### Ni (bcc): adjusting pressure to reach a set density of states near the Fermi level

To find the pressure at which the density of states near the Fermi level of Ni (bcc) comes to 1.610 states/eV per atom within 0.008 states/eV per atom, we ran r2SCAN calculations in VASP. The crystal structures had been relaxed with LDA before these calculations. Runs were only possible at 0, 2.5, 5 and 10 GPa.

The first run, at 0 GPa, gave 1.675 states/eV per atom. After the first run at the end of the range gave too high a value, the only settings left were on one side of it. We ran 5 GPa next. The result was 1.633 states/eV per atom. The last two runs, joined by a straight line, pointed to about 7.7 GPa. The next run was at 10 GPa, the nearest available setting, and gave 1.595 states/eV per atom. No setting met the target. 5 GPa and 10 GPa are neighbours among the available settings and their results bracket 1.610 states/eV per atom, but neither was within the tolerance. The closest was 10 GPa, with 1.595 states/eV per atom. A straight line between the two results reaches the target at about 8.0 GPa.